Calculations with PBE in PySCF 2.15.1 were used to find which of 10 single layers has an ionisation energy of 7.0 eV, within 0.1 eV. We calculated one candidate at a time. The following table reports, for each candidate, the band gap obtained in earlier calculations.

```
candidate  band gap (eV)
TeO2               2.524
SiPS3              1.487
La2Se2S            2.244
PtTeS              0.630
VReS4              1.093
Hf3SeS5            1.242
PtS2               1.827
BiBr3              2.938
BiSb3Te6           0.697
Bi2Se2S            0.925
```

In earlier results for single layers, crystals whose band gap is larger mostly have a higher ionisation energy. We rely on this trend when selecting candidates. PtTeS was calculated first and gave an ionisation energy of 4.8 eV. To raise the result, the next candidate needed a larger band gap. BiBr3, with 2.938 eV, gave 7.5 eV. A straight line through the last two results puts the target at a band gap of about 2.511 eV. Of the remaining candidates, TeO2 comes nearest, at 2.524 eV, and it gave 6.2 eV. The search ended without a match. Given the results so far and the rule that guided the search, the wanted crystal should have a band gap between 2.524 eV and 2.938 eV. None of the untried candidates falls within this interval. The closest result was that of BiBr3, at 7.5 eV.